Calculations with PBEsol, performed in VASP, are used to determine the biaxial strain in the (0001) plane at which the Fermi velocity of Nb2CN (P-3m1) equals 4.406 ×10⁵ m/s to within 0.007 ×10⁵ m/s. Calculations are available only at the following settings: -1, 0, +1 and +2 %.

The search begins at 0 %, where the result is 4.476 ×10⁵ m/s. The result lies above the target. To establish which way to proceed, the calculation is repeated at +2 %, with the result 4.401 ×10⁵ m/s.

This value satisfies the tolerance, and the search therefore ends. Exactly 4.406 ×10⁵ m/s would, by interpolation between the runs, correspond to a setting of about +1.87 %.